For TaSi3C4 (P3m1), the strain along [11-20] under uniaxial stress was sought at which the density equalled 5.68 g/cm³ to within 0.01 g/cm³. The runs used r2SCAN in VASP 6.6.1. The workflow allowed runs at -3, -1.5, 0, +1.5 and +3 % and at no other settings.

Starting at -3 %, the calculated value was 5.89 g/cm³. The current value was too high, and stretching a crystal usually lowers its density. Accordingly, 0 % was chosen as the next setting. Its run gave 5.77 g/cm³. The change was in the right direction but too small. A run further on, at +1.5 %, gave 5.71 g/cm³. Continuing in the same direction, the next run was made at +3 %. The result was 5.66 g/cm³. No available setting met the tolerance. Settings +1.5 % and +3 % were neighbours whose results bracketed the target of 5.68 g/cm³, yet both fell outside the tolerance. The closest result, 5.66 g/cm³, came from +3 %. Linear interpolation between them placed the target at about +2.4 %.